This entry tracks a search for the strain along [110] under uniaxial stress that brings the volume per atom of K3BrCl2 (I4/mmm) to 32.72 Å³, within 0.05 Å³, using PBEsol calculations in VASP. Calculations are available only at the following settings: 0, +1, +2 and +3 %.

The first run, at 0 %, gives 32.13 Å³.

The value so far is too low. Since stretching a crystal usually gives it more volume, the next setting to try is +1 %, which gives 32.38 Å³.

A straight line through the last two runs reaches the target at about +2.4 %. The nearest available setting is +2 %, which gives 32.62 Å³.

The last step went the right way but not far enough, so the next run is at +3 %, further on. It gives 32.87 Å³.

The search ends without a match. Settings +2 % and +3 % sit next to each other and bracket the target of 32.72 Å³, yet both miss it by more than the tolerance. Of the two, +2 % comes closest at 32.62 Å³, and linear interpolation puts the target at roughly +2.4 %.